# Tuning the volume per atom of BN (Fmm2) by pressure

This brief looks for the pressure at which BN (Fmm2) has a volume per atom of 8.54 Å³, to within 0.03 Å³. The calculations use rev-vdW-DF2 and are run with VASP. For reference, the available settings are 0, 1, 2 and 4 GPa, and no others.

The first run, at 0 GPa, gives 8.95 Å³. It is known that pressure lowers the volume per atom. With the current value too high, the next setting to try is 2 GPa, which yields 8.54 Å³. This falls within the tolerance, so the search is complete.